Biaxial strain in the (0001) plane required for a target volume per atom in Sc2Ge2Te5 (P-3m1)

A target volume per atom of 28.9 Å³, with a tolerance of 0.1 Å³, is set for Sc2Ge2Te5 (P-3m1). The required biaxial strain in the (0001) plane is located by calculations with rVV10 in the unnamed plane-wave code. The available settings are limited to -2.4, -1.2, 0, +1.2 and +2.4 %.

The search is started at 0 %, where 29.8 Å³ is obtained. Because stretching a crystal usually gives it more volume, and the value so far is too high, the search was moved to −2.4 %. A value of 28.9 Å³ was found. With this, 28.9 Å³ is reached within the tolerance, and no further setting is tried.